### Searching crystals of space group Cm that contain oxygen for a target band gap

Among 14 crystals of space group Cm that contain oxygen, we seek one with a band gap of 5.453 eV within 0.200 eV. The calculations use HSE03 as implemented in the unnamed code, one candidate at a time. We used structures relaxed previously with PBEsol. Each candidate is listed with its known mean atomic mass.

```
candidate  mean atomic mass (u)
MgZnCdO3                   41.7
ScAlGa2O6                  30.7
Sc2SiGeO7                  27.5
Sc2TiSiO7                  25.3
ScGa3O6                    35.0
MgCd4O5                    55.4
ScAl3O6                    22.2
NbVO5                      32.0
ScAl2GaO6                  26.5
Sc4In2O9                   36.9
In2SiGeO7                  40.2
Al2SiGeO7                  24.2
Ga2SiGeO7                  32.0
Ta3NbO8                    63.6
```

Among crystals of space group Cm that contain oxygen, those with a higher mean atomic mass mostly have a smaller band gap, according to earlier results. The search uses this trend.

1. ScAlGa2O6 is calculated first. The result is 4.624 eV.
2. The result is too low. We therefore pick a crystal with a lower mean atomic mass: Sc2TiSiO7, at 25.3 u. It gives 5.668 eV.
3. We draw a straight line through the last two results. It places the target near a mean atomic mass of 26.4 u. The nearest remaining candidate, ScAl2GaO6 at 26.5 u, gives 5.418 eV.

The target, 5.453 eV, is thus met by this crystal. In total the search took three runs.